### Finding a crystal with a given effective electron mass among crystals that contain aluminium

The question here is which of 8 crystals that contain aluminium has an effective electron mass of 0.20 mₑ, within 0.01 mₑ. The effective electron mass is calculated with LDA in SIESTA, one candidate at a time. The table below lists the minimum direct gap of each candidate, taken from earlier calculations.

| candidate | structure | minimum direct gap (eV) |
|---|---|---|
| AlIn2AsP2 | Cm | 1.0 |
| AlGaSbP | P3m1 | 0.3 |
| Sc2Al3In3N8 | Cmm2 | 1.9 |
| Al3BN4 | Cmc2_1 | 3.9 |
| Al2GaP3 | P3m1 | 1.7 |
| Al4As3P | R3m | 2.1 |
| AlAs | zinc blende | 2.1 |
| AlB2PN2 | Cm | 1.6 |

The choice is guided by what earlier results show for crystals that contain aluminium: where the minimum direct gap is larger, the effective electron mass is mostly larger as well. The first candidate is Al3BN4, whose effective electron mass comes out at 0.56 mₑ. The result lies above the target, so the search moves to a smaller minimum direct gap. Al2GaP3, at 1.7 eV, gives 0.38 mₑ. The value is too high, which points to a smaller minimum direct gap. The next choice, AlGaSbP at 0.3 eV, yields 0.19 mₑ. This crystal is the one the search was for. It took three runs to find it.